Adjusting the biaxial strain in the (001) plane to obtain a given density in Al5Co4Ni (P4/m)

At which biaxial strain in the (001) plane does the density of Al5Co4Ni (P4/m) come to 6.242 g/cm³, within 0.009 g/cm³? I answered this with calculations using MEAM in LAMMPS. Only -3.6, -2.4, -1.2 and 0 % can be used as settings.

I started at 0 %, which gives 6.064 g/cm³. I found the value to be too low. As stretching a crystal usually lowers its density, the next setting to try was −2.4 %, and it gave 6.204 g/cm³. A straight line through the last two runs reaches the target at about −3.1 %. The nearest available setting is −3.6 %, which gives 6.243 g/cm³. That is close enough to the target of 6.242 g/cm³, and no further runs were needed.